Choosing the pressure for a wanted lattice parameter a of CoRuSi4 (R-3m)

Question: at which pressure does the lattice parameter a of CoRuSi4 (R-3m) reach 3.7266 Å, within 0.0030 Å? Calculations with PBEsol in VASP 6.6.1 answer it. The only available settings are 0, 2, 4 and 8 GPa.

The search starts at 0 GPa, which gives 3.7412 Å. The value so far is too high. Since pressure usually shortens the lattice parameters, the next run uses 2 GPa, which gives 3.7280 Å. The target, 3.7266 Å, is reached within tolerance, so the search ends here after two runs.